**Search over thickness of a film with (110) faces for a target ionisation energy in LiZnP (half-Heusler)**

This section follows a search for the thickness of a film with (110) faces that brings the ionisation energy of LiZnP (half-Heusler) to 4.314 eV, with a tolerance of 0.007 eV, based on r2SCAN+D3(BJ) runs in the unnamed code. Runs are available at 6.1, 10.2, 14.2 and 18.3 Å and at no other settings, which means the setting in question can only be one of these.

At 10.2 Å, the first value obtained is 4.195 eV. The result falls short of the target, and a second point is needed to tell which way to move. At 6.1 Å, the value is 4.317 eV. Since the value is within the tolerance, the search ends at this run, having used two runs in total.